### Setting the volume per atom of TiAg3 (P6_3/mmc) through adjustment of the biaxial strain in the (0001) plane

The aim is to find the biaxial strain in the (0001) plane at which the volume per atom of TiAg3 (P6_3/mmc) reaches 17.05 Å³, to within 0.05 Å³. This is answered with MACE-MPA-0 calculations in MACE. Only the settings -2, -1, 0, +1 and +2 % are available for these runs.

A first calculation at 0 % returns 17.53 Å³. The value so far is too high. Since stretching a crystal usually gives it more volume, the next setting lies on the side this indicates, and -1 % gives 17.28 Å³. Fitting a straight line to the last two results puts the target at roughly -1.9 %. The closest setting that can be used is -2 %, and it gives 17.04 Å³. The target is reached to within tolerance, and the search ends.